Finding a target effective electron mass among crystals of three elements

The target is an effective electron mass of 0.478 mₑ, with a tolerance of 0.040 mₑ, among 16 crystals of three elements. Each candidate is calculated separately with N12 in VASP. Earlier calculations give the minimum direct gap for every candidate, listed below.

```
candidate         structure  minimum direct gap (eV)
BaPdO3             P6_3/mmc                      1.8
CaSiO3     cubic perovskite                      5.5
KTlO                   C2/m                      1.7
BaPdTe               I4_1md                      0.4
SrSnO3               I4/mcm                      2.0
BaSiO3     cubic perovskite                      2.1
Al3BiAs2               Imm2                      0.6
MgHgTe2               I-42d                      0.8
MgSiO3                  R3c                      6.1
Ga6AsN5                P31m                      1.2
MgHgS2                 R-3m                      2.1
Al3SbAs2               Imm2                      1.1
MgTiO3                  R3c                      3.6
MgZn5Se6               Pmm2                      1.6
MgZn5Te6               Pmm2                      1.4
BaZn3O4                Cmmm                      0.7
```

Earlier results for crystals of three elements show that those with a larger minimum direct gap mostly have a larger effective electron mass. That guides the choice of the next candidate.

The first candidate is Al3SbAs2, with an effective electron mass of 0.332 mₑ. Too low. The next candidate is MgZn5Se6, whose minimum direct gap is larger at 1.6 eV, and it gives 0.122 mₑ. MgZn5Se6 broke the rule of thumb and moved the result away from the target, so more than the minimum direct gap is involved. The search continues. To bring the value up, the next candidate has a larger minimum direct gap: BaSiO3 (2.1 eV). The result is 0.276 mₑ. Since the value falls short, a candidate with a larger minimum direct gap comes next. That is CaSiO3 (5.5 eV), which gives 0.422 mₑ. That is too low, so the next pick has a larger minimum direct gap: MgSiO3, with 6.1 eV. It gives 0.493 mₑ. That is within the tolerance, so this crystal is the one being looked for.